Among 11 films with (110) faces that contain antimony we look for a crystal whose band gap is 0.542 eV to within 0.020 eV. Each candidate is calculated separately with PBEsol, using GPAW.

The table below gives the mean nearest-neighbour distance of every candidate, taken from earlier calculations.

```
candidate       crystal structure                     film  mean nearest-neighbour distance (Å)
AlSb(110)             zinc blende                   10.9 Å                                2.651
In2SbAs(110)                    –   9 Å, Sb at the surface                                2.647
In5Sb2As3(110)                  –  11 Å, Sb at the surface                                2.639
TiFeSb(110)          half-Heusler                   10.4 Å                                2.444
Ge2Sb2Te5(110)                P-1                   10.1 Å                                2.798
GaSb(110)             zinc blende                   10.8 Å                                2.635
Al5Sb2P3(110)                   –  10 Å, Sb at the surface                                2.389
MnNi2Sb(110)              Heusler                    6.3 Å                                2.520
InSb(110)             zinc blende                   13.9 Å                                2.805
Al7Sb2As5(110)                  –  14 Å, Sb at the surface                                2.466
Ga2BiSb(110)                    –   9 Å, Sb at the surface                                2.682
```

Among films with (110) faces that contain antimony, earlier results show a common trend: the larger the mean nearest-neighbour distance, the larger the band gap, in most cases. This trend directs the search.

The calculation for AlSb(110), the first candidate, gives a band gap of 0.448 eV.

Since the value falls short of the target, we turn to a crystal with a larger mean nearest-neighbour distance, Ga2BiSb(110) (2.682 Å). Its result is 0.300 eV.

The rule of thumb fails for Ga2BiSb(110), whose result moved away from the target. The mean nearest-neighbour distance is a guide, not a complete description, and further candidates are needed. Since the value falls short of the target, we turn to a crystal with a larger mean nearest-neighbour distance, InSb(110) (2.805 Å). Its result is 0.533 eV.

The search ends here after three runs: this crystal meets the target.